Among 11 crystals that contain gallium, we look for one with an elastic constant C33 of 220.2 GPa within 10.0 GPa. The elastic constant C33 is calculated for one candidate at a time with PBEsol in the unnamed code. For each candidate, the volume per atom has been calculated before. These values are summarised in the table that follows.

| candidate | volume per atom (Å³) |
|---|---|
| LaGa3Pt (I4mm) | 19.61 |
| LiGaTe2 (I-42d) | 29.30 |
| AlGa8Ni6 (R-3) | 13.48 |
| AlGaO3 (R3c) | 9.10 |
| Ga3Sb2As (I-4m2) | 26.52 |
| AlGa2In2N5 (I-4m2) | 12.69 |
| LuGaO3 (R3) | 11.88 |
| Ga5InAs6 (P3m1) | 23.57 |
| TiGa2Ag (P4/mmm) | 15.57 |
| BaMgGa (P4/nmm) | 29.37 |
| V2Ga (I4/mmm) | 13.45 |

We rely on a trend found in earlier results for crystals that contain gallium. A larger volume per atom there mostly comes with a lower elastic constant C33. This trend informs which candidate to try.

The first candidate is Ga3Sb2As, with an elastic constant C33 of 88.1 GPa.

The result is below the target. A smaller volume per atom is chosen next: LaGa3Pt, with 19.61 Å³, which gives 150.3 GPa.

A straight line through the last two results puts the target at a volume per atom of about 11.84 Å³. Of the remaining candidates, LuGaO3 comes nearest, with 11.88 Å³. It gives 215.3 GPa.

The result agrees with the target of 220.2 GPa within the tolerance. This crystal is the one looked for.